We seek a crystal with a defect formation energy of 4.79 eV, within 0.70 eV, among 13 point defects in crystals that contain oxygen. Each candidate is calculated in turn with r2SCAN, using the unnamed code. Earlier calculations give the outward shift of the neighbours of each candidate. The values are listed below.

| candidate | crystal structure | defect | mean outward shift of neighbours (Å) |
|---|---|---|---|
| Ba2TiRuO6 | P4/mmm | O vacancy (next to 2 Ru), cell of 39 atoms | 0.005 |
| Ba2NbGaO6 | P4/mmm | Ba vacancy, cell of 29 atoms | 0.037 |
| K2TaNbO6 | Cm | K vacancy (site 1 of 2), cell of 29 atoms | 0.022 |
| CdSbO3 | R3 | Cd vacancy (site 2 of 2), cell of 29 atoms | 0.151 |
| Pb2TeO5 | C2/m | Te-on-Pb antisite (site 2 of 2), cell of 32 atoms | -0.136 |
| La3NbO7 | Cmcm | Nb vacancy, cell of 43 atoms | 0.235 |
| ThZrTiO6 | Cm | Th vacancy, cell of 35 atoms | 0.228 |
| Ba3Sn2PbO9 | P-3m1 | Ba vacancy (site 2 of 2), cell of 29 atoms | 0.062 |
| SiGeO4 | I4_1md | Si-on-Ge antisite, cell of 48 atoms | -0.070 |
| Ba2ZrSnO6 | P4/mmm | O vacancy (next to 2 Zr), cell of 29 atoms | -0.005 |
| LuScB2O6 | R-3 | Lu vacancy, cell of 39 atoms | 0.134 |
| Li3AlGa2O6 | Cm | O vacancy (site 2 of 4), cell of 35 atoms | 0.100 |
| ZrHf3O8 | Amm2 | O vacancy (site 1 of 6), cell of 23 atoms | -0.062 |

Earlier work on point defects in crystals that contain oxygen links the outward shift of the neighbours to the defect formation energy. Where the outward shift of the neighbours is larger, the defect formation energy is mostly higher as well. This guides the selection.

The calculation begins with the Si-on-Ge antisite in SiGeO4 and yields -3.15 eV. The target lies above this value. The next crystal should have a larger outward shift of the neighbours, and the Ba vacancy in Ba3Sn2PbO9, at 0.062 Å, is chosen. Its result is 10.26 eV. A linear estimate based on the two most recent results suggests an outward shift of the neighbours of about 0.008 Å. The nearest remaining crystal is the O vacancy in Ba2TiRuO6, whose outward shift of the neighbours is 0.005 Å. It gives 3.88 eV. Fitting a straight line through the last two results points to an outward shift of the neighbours of about 0.013 Å. The K vacancy in K2TaNbO6 is the closest candidate left, at 0.022 Å, and gives 5.01 eV. This crystal meets the target of 4.79 eV within the tolerance. Four runs were needed in total.